**On the pressure required for a given lattice parameter a in MoSe2 (P6_3/mmc)**

The question addressed here is what pressure gives MoSe2 (P6_3/mmc) a lattice parameter a of 3.2246 Å, allowing a deviation of 0.0020 Å. It is answered by calculations with LDA in CP2K 2026.2. Runs can be carried out at 0, 1, 2 and 4 GPa and at no other settings.

Starting at 0 GPa, the calculation returns 3.2635 Å. So far the value is too high. It is known that pressure usually shortens the lattice parameters. The search therefore continues with 2 GPa, and the result is 3.2437 Å. A linear estimate from the last two results places the target near 3.9 GPa, so the next run is made at 4 GPa, yielding 3.2253 Å. This result is close enough to the target, within the stated tolerance, and the search ends at this point.